# Dependence of the lattice parameter c of Bi2Sb2Te3Se3 (Cm) on pressure

For Bi2Sb2Te3Se3 (Cm), the pressure is sought that gives a lattice parameter c of 7.1330 Å to within 0.0100 Å. Each setting is evaluated with PBE+D3(BJ) in the unnamed plane-wave code. Because the runs were restricted to 0, 1.5, 3 and 4.5 GPa, intermediate settings are not considered here.

A first calculation is made at 0 GPa and gives 7.2827 Å. Given that pressure usually shortens the lattice parameters, and that the present value is too high, the setting 3 GPa follows. Its result is 7.1640 Å. Further along in the same direction, at 4.5 GPa, the calculation gives 7.1068 Å, as the previous step was too short. The target 7.1330 Å falls between the results for 3 GPa and 4.5 GPa, which are adjacent settings. Both miss the tolerance. Closest: 4.5 GPa, at 7.1068 Å. A straight line between the two results crosses the target near 3.8 GPa.

A complete record of the runs, in the order they were made, is given below.

| pressure (GPa) | c (Å) |
|---|---|
| 0 | 7.2827 |
| 3 | 7.1640 |
| 4.5 | 7.1068 |